For NbMoN2 (P3m1), I searched for the pressure that sets its density to 7.22 g/cm³, within 0.01 g/cm³, using PBE in VASP. The settings available to me were limited to 0, 2, 4 and 8 GPa.

I began with 8 GPa, which gives 7.35 g/cm³. So far the value was too high. It is well established that pressure raises the density, so the next setting to try was 2 GPa, and it gave 7.16 g/cm³. Drawing a straight line through the last two results, I expect the target near 3.9 GPa. I ran the closest available setting, 4 GPa, and got 7.23 g/cm³. This is within the tolerance, so the search is over.